**A target volume per atom among crystals of space group C2/m that contain oxygen**

Which of these 15 crystals of space group C2/m that contain oxygen reaches a volume per atom of 14.2 Å³? A miss of up to 0.3 Å³ is allowed. We compute the volume per atom of one candidate after another, using SevenNet-0 in SevenNet. The mean atomic mass is already known for every candidate. It is listed below.

| candidate | mean atomic mass (u) |
|---|---|
| Ca2ScRuO6 | 32 |
| Y2Ti2O7 | 35 |
| Sc2AlCu3O6 | 34 |
| HfSnO4 | 60 |
| InAg3Bi2O6 | 79 |
| ScInCu2O4 | 44 |
| Sc2Si2O7 | 23 |
| Na2VNiO4 | 27 |
| YInO3 | 50 |
| ScInO3 | 42 |
| Bi4SbIO4 | 115 |
| Li3AlGa2O6 | 24 |
| LaAgW2O8 | 62 |
| Y2Si2O7 | 31 |
| Mg5CuO6 | 23 |

Among crystals of space group C2/m that contain oxygen, a higher mean atomic mass mostly goes with a larger volume per atom. We use this to choose the next candidate. Start with Na2VNiO4. The calculated volume per atom is 10.6 Å³. Too low. The next candidate should have a higher mean atomic mass. We take HfSnO4 (60 u), which gives 14.2 Å³. So this crystal is the one sought. We stop here.